In this exercise, the share of Al replaced by Ga is varied until the mean nearest-neighbour distance of Al4PN3 (Pm) equals 1.9757 Å within 0.0030 Å. The values are calculated with PBEsol using CP2K 2026.2. Calculations are available only at the following settings: 0, 25, 50, 75 and 100 %.

At 25 %, the initial run gives 1.9643 Å. Because the value is too low and its dependence on the setting is not yet known, a second run follows at 50 %. It gives 1.9738 Å. The result is within the tolerance, so the target of 1.9757 Å is met and no further runs are needed.